# Finding the pressure at which Al4InSb5 (R3m) reaches a target minimum direct gap

The task is to find the pressure at which Al4InSb5 (R3m) has a minimum direct gap of 0.91 eV, to within 0.01 eV. Calculations with PBEsol, performed in VASP, provide the answer. Each run must use one of the following settings: 0, 1, 2 and 3 GPa.

The run at 2 GPa serves as a starting point and gives 0.89 eV. Too low so far. To find out which way the value moves, we try 1 GPa and obtain 0.86 eV. According to a straight line through the last two points, the target lies at roughly 2.7 GPa. At 3 GPa, the nearest available setting, the value is 0.91 eV. This result lies within the tolerance of the target, and the search ends here.